The aim is to find which of 14 point defects in crystals that contain cadmium has a maximum gap near the Fermi level of 2.191 eV, to within 0.080 eV. The maximum gap near the Fermi level is calculated for one candidate at a time with PBEsol in Quantum ESPRESSO 7.5.

For reference, the table below lists the distance to the site's neighbours of every candidate from previous calculations.

```
candidate   crystal structure                                          defect  mean distance to neighbours (Å)
CdO               zinc blende                                           25% Y                             2.15
CaCd2C3N6                C2/m                                         8.33% O                             1.22
CdGeO3                    R-3                                        12.5% Sb                             2.37
Zn3CdO4                    Pm                      Mg-doped, cell of 32 atoms                             1.99
CdAs2                  I4_122                      Ag-doped, cell of 24 atoms                             2.61
CdSeO3                   Pnma                                         8.33% N                             1.75
Zn4CdS5                 I-4m2                                          25% Li                             2.43
Cd2TeSe                  P3m1                      Sb-doped, cell of 36 atoms                             2.73
MgCdF4                   Cmmm  25% O, +1.5% biaxial strain in the (010) plane                             2.24
MgCd4Te5                I-4m2                                          20% Sb                             2.81
ZnCd2Te2Se               Imm2                      Mg-doped, cell of 30 atoms                             2.70
LiCd5O3F5                 R3m                      In-doped, cell of 28 atoms                             2.07
ZnCd2Te3                 P3m1                      In-doped, cell of 24 atoms                             2.92
ZnCdSe2                 P-4m2                      Mg-doped, cell of 32 atoms                             2.57
```

The choice is guided by earlier results for point defects in crystals that contain cadmium: in these, the maximum gap near the Fermi level is mostly smaller where the distance to the site's neighbours is larger.

1. The first candidate is Sb-doped Cd2TeSe, with a maximum gap near the Fermi level of 0.213 eV.
2. The value is below the target. The next candidate has a smaller distance to the site's neighbours: CdSeO3 with 8.33% N, at 1.75 Å, which gives 2.235 eV.

This is the crystal being sought, so the search ends here.